## Selection from crystals that contain zinc by formation energy

For 11 crystals that contain zinc, the aim was to find one with a formation energy of −1.11 eV/atom, within 0.03 eV/atom. The formation energy was obtained one candidate at a time, with LDA in CP2K 2026.2. The following table lists the mean atomic mass of each candidate, as already known:

| candidate | structure | mean atomic mass (u) |
|---|---|---|
| Zn2Hg2Te3Se | Pm | 124 |
| ZnCu3O4 | P4mm | 40 |
| Zn5TeSe2S2 | I-4m2 | 68 |
| MgZn2CdS4 | Cm | 49 |
| MgZn2Cd3Te6 | P31m | 105 |
| ZnCd5SeS5 | P2 | 72 |
| Zn2CdHgSe4 | Pm | 95 |
| Zn7GeO8 | Cm | 41 |
| ZnNiAs2Te2 | Pmn2_1 | 88 |
| Mg2Zn2TeS3 | P3m1 | 50 |
| ZnNiO2 | R-3m | 39 |

Among crystals that contain zinc, earlier results indicate that the formation energy is mostly higher where the mean atomic mass is higher. This served as a guide in the search.

The search was started with Zn2Hg2Te3Se, which gave −0.30 eV/atom. The result exceeded the target, and Zn5TeSe2S2, whose mean atomic mass was 68 u, was chosen for its lower mean atomic mass. It gave −0.71 eV/atom. To bring the result down, ZnNiO2 was taken next, as its mean atomic mass of 39 u is lower. It gave −1.12 eV/atom. The tolerance is met, so this is the crystal that was being looked for.